**A wanted mean nearest-neighbour distance for Cd4TeSeS2 (Amm2) by adjusting the biaxial strain in the (100) plane**

The aim is the biaxial strain in the (100) plane at which Cd4TeSeS2 (Amm2) has a mean nearest-neighbour distance of 2.5909 Å, to within 0.0010 Å. Calculations use PET-OMat-S+D3(BJ) in UPET. The available settings are -1.6, -0.8, 0, +0.8 and +1.6 %. No other setting can be run.

The first run, at 0 %, gives 2.5979 Å. It is known that stretching a crystal usually moves its atoms apart. Because the current value is too high, the next run used −1.6 % and obtained 2.5845 Å.

By a straight line through the last two runs, the target lies at about −0.84 %. Taking the nearest setting, −0.8 %, the result is 2.5909 Å. This is within the tolerance. The search is complete after three runs.